Search for a target band gap among crystals of space group P4/mmm that contain fluorine

We looked for a band gap of 4.5 eV, within 0.1 eV, among 9 crystals of space group P4/mmm that contain fluorine. One candidate at a time was calculated with LDA in VASP. The following table reports, for each candidate, the formation energy obtained in earlier calculations.

```
candidate,formation energy (eV/atom)
ScHF2,-2.866
CdFeF4,-2.102
YInF6,-3.474
CdCuF4,-1.853
RbNaPb2F6,-2.491
CdNiF4,-1.869
Mg2SnPF3,-1.852
CdCoF4,-1.996
CsPbBr2F,-1.888
```

Earlier results for crystals of space group P4/mmm that contain fluorine show that those with a higher formation energy mostly have a smaller band gap. This trend guides the choice of candidates.

We started with ScHF2, which gave 2.7 eV. Since the value was below the target, we chose a crystal with a lower formation energy. The choice was YInF6, at -3.474 eV/atom, which gave 4.5 eV. It is therefore the crystal that was looked for. The search required two runs.